Among 13 crystals of three elements, you look for a minimum direct gap of 2.566 eV, with a tolerance of 0.100 eV. The calculations run one by one in VASP with LAK. The structures come from an earlier relaxation with PBEsol, not with the method used here. Here is the known mean atomic mass of each candidate.

| candidate | mean atomic mass (u) |
|---|---|
| Cd2SeS (P6_3mc) | 83.96 |
| Al3As2P (P6_3mc) | 43.63 |
| AlGaO3 (R3c) | 28.94 |
| YAlO3 (Imma) | 32.78 |
| MgZnO2 (P-4m2) | 30.42 |
| CdPb5Te6 (C2/m) | 159.50 |
| HgAs2O6 (P-31m) | 49.60 |
| HfSi2N4 (P2_1/m) | 41.53 |
| TiCdP2 (R3m) | 55.56 |
| LiSbS2 (R-3m) | 48.21 |
| YAlS3 (R32) | 42.41 |
| Sc2InN3 (P-3m1) | 41.13 |
| TiSiO4 (C2) | 23.32 |

The choice follows a trend from earlier results for crystals of three elements. Where the mean atomic mass is higher, the minimum direct gap is mostly smaller.

You start with HfSi2N4, which gives 2.936 eV. The result lies above the target. You move to a higher mean atomic mass and pick HgAs2O6 (49.60 u), which yields 2.269 eV. That is too low, so the next candidate has a lower mean atomic mass: YAlS3, with 42.41 u. It gives 2.561 eV. That matches the target of 2.566 eV, and the search ends after three runs.